**Finding the shear strain between [100] and [010] that gives YSc2InN4 (P2/m) a target minimum direct gap**

We look for the shear strain between [100] and [010] that brings the minimum direct gap of YSc2InN4 (P2/m) to 0.622 eV, with a tolerance of 0.004 eV. Each run uses PBEsol in the unnamed plane-wave code. You can run the calculation only at 0, +1.5, +3 and +4.5 %.

The first run, at 0 %, gives 0.705 eV. The first value is too high, and the setting behind it already lies at the edge of the range. The remaining candidates all lie on one side, and +1.5 % comes next. It yields 0.692 eV. The direction is right and the step too small. A run at +3 %, further on, gives 0.661 eV. The last two runs, joined by a straight line, suggest about +4.9 %. The closest available choice is +4.5 %, and it yields 0.624 eV. With this result the search is complete.